## Share of Br replaced by Cl as a control parameter for the maximum zone-centre vibration frequency of Cs2SnPbBr6 (Fm-3m)

Calculations with PET-MAD-S 1.6 in UPET are used to locate the share of Br replaced by Cl at which Cs2SnPbBr6 (Fm-3m) has a maximum zone-centre vibration frequency of 258.26 cm⁻¹, within 1.00 cm⁻¹. Calculations are available only at 33.3, 66.7, 83.3 and 100 %.

A first calculation at 33.3 % yields 237.87 cm⁻¹. A value that is too low at the extreme setting of the range leaves only one direction open. The search continued with 83.3 % and obtained 251.16 cm⁻¹. Moving further in the same direction, to 100 %, gives 258.49 cm⁻¹. This lies within the tolerance, and the search ends after three runs. An interpolation between the calculated points puts exactly 258.26 cm⁻¹ at about 99.5 %.